Target: an electron affinity of 3.727 eV, within 0.100 eV. Candidates: 11 films with (010) faces that contain germanium. Method: PBEsol in Quantum ESPRESSO, one calculation at a time.

The table lists the band gap of each candidate. The values come from earlier calculations.

| candidate | crystal structure | film | band gap (eV) |
|---|---|---|---|
| Ge3Sn2Te3S2(010) | Cm | 8.3 Å | 0.71 |
| TiGeO4(010) | Cmmm | 12.9 Å | 1.37 |
| Si3Ge(010) | Imm2 | 19.2 Å, H-capped | 0.42 |
| Si3Ge4C(010) | Cm | 3.8 Å | 0.48 |
| Si5Ge(010) | Imm2 | 11.6 Å, H-capped | 0.84 |
| Si3GeSn2(010) | Imm2 | 8.3 Å, H-capped | 0.64 |
| Y2HfGeO7(010) | Cm | 13.9 Å | 3.67 |
| Sc2HfGeO7(010) | Cm | 8.8 Å | 4.00 |
| GeSn2N4(010) | P2_1/m | 6.6 Å | 0.41 |
| HfGeO4(010) | P2_1/m | 3.9 Å | 4.49 |
| SiGeAs2O(010) | Cc | 12.7 Å | 0.84 |

Earlier data on films with (010) faces that contain germanium help here. Those with a larger band gap tend to have a smaller electron affinity. So the band gap points to the next candidate.

Start with Si3Ge(010). Result: 3.913 eV.

The last result is too high. So a crystal with a larger band gap is next: Si3GeSn2(010), with 0.64 eV. It gives 3.757 eV.

This is the crystal that was sought.